For Ti (hcp), which biaxial strain in the (0001) plane brings the volume per atom to 17.52 Å³? We accept a result within 0.02 Å³. Calculations are done with r2SCAN, using the unnamed code. Only 0, +0.5, +1 and +1.5 % can be used as settings.

At 0 %, the first run gives 17.31 Å³.

The value so far is too low. Since stretching a crystal usually gives it more volume, the next setting is +1 %. It gives 17.52 Å³.

This is within the tolerance. The search ends after two runs.